Here's a search for the strain along [111] under uniaxial stress at which InAg3 (Cu3Au type) has a density of 10.26 g/cm³ (tolerance 0.01 g/cm³). All runs are PBEsol, done in VASP. We can only run at 0, +1.2, +2.4 and +3.6 %, which means the closest match among those is the best we can report.

The first run, at +1.2 %, gives 10.22 g/cm³.

The current value is too low, and stretching a crystal usually lowers its density. That makes 0 % the sensible next step. It gave 10.28 g/cm³. No setting hits the target here. 0 % and +1.2 % are neighbours, and 10.26 g/cm³ lies between their results, but neither lands within the tolerance. The closest is 0 %, with 10.28 g/cm³. A straight line between the two results reaches 10.26 g/cm³ at about +0.4 %.